# Target mean nearest-neighbour distance of Mg3As2 (Pn-3m) and the corresponding share of As replaced by Sb

For Mg3As2 (Pn-3m), the share of As replaced by Sb that brings the mean nearest-neighbour distance to 2.71 Å within 0.01 Å was sought through calculations with SCAN in VASP 6.6.1. Calculations can be performed only at the following settings: 0, 25, 50, 75 and 100 %.

A first run was made at 75 % and gave 2.73 Å. As the value was too high and the direction of change was not yet known, a second run was made at 100 %. It gave 2.86 Å. The last step went in the wrong direction, so the next run was made on the other side, at 25 %. It gave 2.67 Å. A straight line through the last two runs reaches the target at about 41 %. The nearest available setting, 50 %, gave 2.70 Å. With this, the target was reached to within the tolerance after four runs in total.